### Searching among crystals that contain cobalt for a given net spin moment per atom

The task is to find, among 8 crystals that contain cobalt, a crystal with a net spin moment per atom of 1.34 μB, to within 0.05 μB. Each candidate is calculated separately with PBEsol in the unnamed code.

Before we begin, it helps to see what is known. Earlier calculations give the following densities of states at the Fermi level for the candidates.

```
candidate  structure  DOS at the Fermi level (states/eV per atom)
Pr2TiCoO6      Fm-3m                                        2.008
K2CoSe2         Ibam                                        0.814
La2TiCoO6      Fm-3m                                        0.213
Rb2CoSe2        Ibam                                        0.834
Co3Se4          C2/m                                        0.765
Ta4CoRu       P4/mmm                                        1.020
FeCo2Ni3        C2/m                                        1.051
Mn4Co4CS      P4/mmm                                        1.152
```

A trend from earlier results guides the choice. Among crystals that contain cobalt, those whose density of states at the Fermi level is higher mostly have a net spin moment per atom that is larger.

1. We begin with Co3Se4. Its net spin moment per atom comes out as 0.04 μB.
2. The result falls short of the target. So we look for a higher density of states at the Fermi level and take Mn4Co4CS, with 1.152 states/eV per atom. Its result is 1.42 μB.
3. Following the straight line through the last two results leads to a density of states at the Fermi level near 1.130 states/eV per atom. The best match left is FeCo2Ni3, at 1.051 states/eV per atom. Its value is 1.32 μB.

That value is near enough to the target, and we stop here with this crystal.